At what pressure does the change in volume per atom of WMoTe4 (Cm) reach -3.03 %, to within 0.30 %? We answer this with LDA calculations in SIESTA. Since calculations could be done at 1, 2, 3 and 4 GPa only, the question must be answered among these values.

Starting at 2 GPa, we find -3.73 %.

Too low so far. Since one run alone does not show which way to go, a second one follows at 4 GPa, yielding -6.45 %.

That moved us away from the target, so we go to the other side, to 1 GPa, and obtain -2.05 %.

No available setting meets the tolerance. The neighbouring settings 1 GPa and 2 GPa bracket -3.03 %, yet both miss it. 2 GPa comes closest, with -3.73 %, and linear interpolation puts the target at roughly 1.6 GPa.